Selecting among crystals of space group Im-3m by their elastic constant C11

We searched 9 crystals of space group Im-3m for an elastic constant C11 of 49 GPa (within 10 GPa). The elastic constant C11 of each candidate was computed in turn with PBE in the unnamed plane-wave code.

The volume per atom of each candidate is known from earlier calculations and is listed below.

| candidate | volume per atom (Å³) |
|---|---|
| Au7W | 17.7 |
| InMo7 | 16.3 |
| Y3Mg4Sc | 26.5 |
| NbAu7 | 18.0 |
| In7Mo | 24.3 |
| Y3ScAu4 | 22.6 |
| Ta4Co7Ge6 | 13.6 |
| Y3ScRh4 | 19.4 |
| Y3ScHg4 | 25.0 |

In earlier results for crystals of space group Im-3m, candidates with a larger volume per atom mostly had a lower elastic constant C11, so we let the volume per atom steer the search. We begin with Ta4Co7Ge6, whose elastic constant C11 comes out at 300 GPa. To bring the result down, we pick a crystal with a larger volume per atom, namely Y3ScHg4 (25.0 Å³), and obtain 89 GPa. The value lies above the target, so we move to Y3Mg4Sc, whose larger volume per atom of 26.5 Å³ should help. It gives 54 GPa. This meets the target of 49 GPa within the tolerance, so the search ends with this crystal.